This search looks for the biaxial strain in the (0001) plane that brings the volume per atom of GaInSbAs (R3m) to 27.24 Å³, within 0.08 Å³, using LDA in GPAW. Calculations are available at -2, -1, 0, +1 and +2 % and at no other settings.

Starting at 0 %: 27.63 Å³. Current result too high, and stretching a crystal usually gives it more volume, so the search moves to −2 %. Result: 26.88 Å³. Following a straight line through the last two runs, about −1.0 % should hit the target. At −1 %, the nearest setting available, the result is 27.25 Å³. The search ends with this run, as the result lies within the tolerance.

Table of these runs, chronological:

| strain (%) | volume per atom (Å³) |
|---|---|
| 0 | 27.63 |
| −2 | 26.88 |
| −1 | 27.25 |